Among 9 films that contain strontium, one with a density of states near the Fermi level of 0.939 states/eV per atom ± 0.040 states/eV per atom is sought. Each candidate is calculated in turn, using PBEsol in GPAW 26.7.0.

The table below lists the mean nearest-neighbour distance of every candidate, taken from earlier calculations.

```
candidate         crystal structure                     film  mean nearest-neighbour distance (Å)
SrAl2GaAs(11-20)               P3m1                    6.4 Å                               2.6782
SrCaCdPt2(010)                 Imm2                    5.8 Å                               2.7275
Sr2Ca5(110)                       –  14 Å, Sr at the surface                               3.8202
SrCo2P2(101)                 I4/mmm                   10.6 Å                               2.3377
BaSrSi4(100)                  I-4m2                    9.0 Å                               2.6172
SrGaCu2(11-20)                 R-3m                    4.2 Å                               2.5805
SrZrBi2(11-20)                 R-3m                    6.5 Å                               3.0317
Sr2Mg(10-10)                      –  11 Å, Mg at the surface                               3.6734
BaSr2Ca(010)                      –  13 Å, Ca at the surface                               3.9341
```

Guide for the choice: in earlier results on films that contain strontium, those with a larger mean nearest-neighbour distance mostly had a higher density of states near the Fermi level.

1. Starting with Sr2Mg(10-10), the calculation gives 1.293 states/eV per atom.
2. A candidate with a smaller mean nearest-neighbour distance should bring the value down. The next one is SrZrBi2(11-20), whose mean nearest-neighbour distance is 3.0317 Å, and it gives 0.911 states/eV per atom.

This crystal matches the target of 0.939 states/eV per atom. The search ends after two runs.